### Finding the share of Ga replaced by Al at which Ga3InO6 (R3) reaches a target lattice parameter a

For Ga3InO6 (R3), where does the lattice parameter a hit 5.15 Å, to within 0.01 Å, as we vary the share of Ga replaced by Al? We find out with MACE-MPA-0+D3(BJ) in MACE 0.3.16. We're limited here, because the only settings available for a run are 0, 33.3, 66.7 and 100 %.

First we try 100 %. That gives 4.97 Å. An extreme setting was tried first, and its value is too low. The search therefore moves to the remaining side, starting with 33.3 %, which yields 5.09 Å.

The last step helped but fell short, so the next run is at 0 %, further along. It gives 5.15 Å. So we have hit the target of 5.15 Å within the tolerance, and it took three runs in total.